The aim is to find the biaxial strain in the (0001) plane at which the in-plane stress of BeSe (wurtzite) reaches -3.09 GPa, within 0.60 GPa. Calculations with r2SCAN in GPAW 26.7.0 are used to answer this. Only the settings -3, -1.5, +1.5 and +3 % were available for the runs.

Starting from +1.5 %, the first result is 2.79 GPa.

At this point the result is too high. It is known that more stretching needs more tensile stress. This points the search toward -1.5 %, where the value is -3.17 GPa. This meets the target of -3.09 GPa within the tolerance, so the search stops after two runs.